The question is which of 13 crystals that contain magnesium has a minimum direct gap of 1.25 eV, within 0.30 eV. I calculate the minimum direct gap with PBEsol in FLEUR, one candidate at a time. For each candidate, the mean atomic mass is already known. The table gives it.

```
candidate     structure  mean atomic mass (u)
MgHgSe2             R3m                 95.71
LiMgP      half-Heusler                 20.74
MgZnSeS            Pmm2                 50.18
Mg2ScNbO6        P4/mmm                 28.25
Mg4ZnCdO6         P-3m1                 30.92
MgZnTe2             R3m                 86.22
K2MgO2             Immm                 26.90
Mg5ZnO6            Cmmm                 23.57
MgF2             rutile                 20.77
MgF2           fluorite                 20.77
MgSnPbBr6          P312                 92.18
Mg6AsP3            R-3m                 31.37
Mg3ZnS4            R-3m                 33.32
```

For crystals that contain magnesium, earlier results show the minimum direct gap mostly falling as the mean atomic mass rises. I use this to pick the next candidate.

1. My first calculation is for MgF2 (rutile) and gives 6.92 eV.
2. Too high, so I move to a higher mean atomic mass. MgHgSe2 has 95.71 u and comes out at 0.21 eV.
3. From the last two results, a straight line gives about 84.09 u for the mean atomic mass. I take MgZnTe2 (86.22 u), the nearest candidate left, and get 1.30 eV.

It falls within the tolerance, so this crystal is the one, found after three runs.